Which of 11 crystals that contain gallium reaches a formation energy of -0.509 eV/atom? A deviation of up to 0.010 eV/atom is accepted. The candidates are calculated one after the other, using LDA in CP2K 2026.2.

The following table gives the mean nearest-neighbour distance of the candidates. These values come from earlier calculations.

| candidate | structure | mean nearest-neighbour distance (Å) |
|---|---|---|
| Ga5InSb3As3 | Cm | 2.5030 |
| AlGa3P2N2 | Cm | 2.0473 |
| AlGa3SbP3 | Pmm2 | 2.3903 |
| GaSbTe2S | R3m | 2.7807 |
| Al5GaSb2P4 | Cm | 2.3954 |
| Ga6AsP2N3 | P3m1 | 2.0743 |
| AgGaS2 | R3m | 2.4018 |
| Ga2PN | Pmn2_1 | 2.0457 |
| GaTe | R3m | 2.5287 |
| Ga3BP4 | R3m | 2.1884 |
| Al2GaB3N6 | P3m1 | 1.6489 |

Among crystals that contain gallium, a larger mean nearest-neighbour distance mostly goes with a higher formation energy. Earlier results show this. The search uses it as a guide.

Run 1: GaTe. Result: -0.334 eV/atom. The last result is too high. A crystal with a smaller mean nearest-neighbour distance is next. This is AlGa3SbP3, with a mean nearest-neighbour distance of 2.3903 Å. It gives -0.336 eV/atom. The value lies above the target. So the next candidate should have a smaller mean nearest-neighbour distance. Ga3BP4 is chosen, at 2.1884 Å. Its result is -0.255 eV/atom. The rule of thumb fails for Ga3BP4. Its result lies further from the target. Other factors besides the mean nearest-neighbour distance matter. Since the value is too high, AlGa3P2N2 follows. Its mean nearest-neighbour distance of 2.0473 Å is smaller. The calculation gives -0.515 eV/atom. This crystal is the one sought. The search ends after four runs.